Which of these 14 crystals of space group I4/mmm comes to a Debye temperature of 339.6 K within 10.0 K? Candidates are taken one at a time, with PET-OMat-S calculations in UPET. The mean atomic mass of every candidate is already known and is listed below.

```
candidate,mean atomic mass (u)
ZrHf2CN2,81.4
Ni2RuSi6,43.0
Hf2Cr3N5,58.3
MgPb2Te2Se,128.8
ZrHf2TiN4,69.0
Sc2GaN3,33.6
Li2In5Ag,87.0
Sr2MnS4,51.2
HgPb2Te2Se,158.2
Co2NiCu11Pt2,79.1
Sn2Pb2Te3Se,139.2
Ni2PdPt,104.7
TiGa5Cu2,65.4
YAg2B2C,56.4
```

Earlier results for crystals of space group I4/mmm show that those with a higher mean atomic mass mostly have a lower Debye temperature, which guides the choice here.

The calculation for MgPb2Te2Se, the first candidate, gives 184.1 K. As the result is below the target, the next candidate should have a lower mean atomic mass. Ni2PdPt, at 104.7 u, comes out at 339.6 K. This crystal meets the target of 339.6 K, so no further candidates need checking.